The question for BiSCl (Pnma) is at which strain along [010] under uniaxial stress its minimum direct gap reaches 2.067 eV, within 0.010 eV. We answer it with PBE+D3(BJ) calculations in GPAW 26.7.0. The calculations can be done at -4.5, -3, -1.5 and 0 % and at no other settings.

A first run at -1.5 % yields 1.926 eV.

Too low, and with one run we do not know in which direction to change the setting. The second run, at 0 %, gives 1.862 eV.

Taking a straight line through the last two runs, we expect the target near -4.8 %. The run at -4.5 %, the nearest setting available, gives 2.071 eV.

That meets the target of 2.067 eV within the tolerance, which ends the search after three runs.